The task was to identify, among 8 crystals that contain nitrogen, a crystal with an effective hole mass of 0.529 mₑ ± 0.009 mₑ. I calculated candidates one by one using RPBE in SIESTA 5.4.2. From earlier calculations I already have the minimum direct gap for every candidate, as shown in the following table.

```
candidate    structure  minimum direct gap (eV)
AlGa5N6             Cm                    1.989
AlIn3N4             Cm                    0.340
B2PN             P-4m2                    0.611
BN         zinc blende                    8.795
YAlGaN3           Imm2                    1.244
ScAlGaN3          Imm2                    2.016
AlGaInN3          Imm2                    1.005
B2PN              P3m1                    0.970
```

Among crystals that contain nitrogen, earlier results indicate that a larger minimum direct gap usually comes with a larger effective hole mass. This tells me which candidate to try.

I started with B2PN (P3m1) and obtained 0.340 mₑ. The result is below the target. Next came ScAlGaN3, with a larger minimum direct gap of 2.016 eV, which gave 0.485 mₑ. To bring the value up, I picked BN, with a larger minimum direct gap (8.795 eV), and got 0.526 mₑ. That matches the target of 0.529 mₑ within the tolerance, so this is the crystal I was after.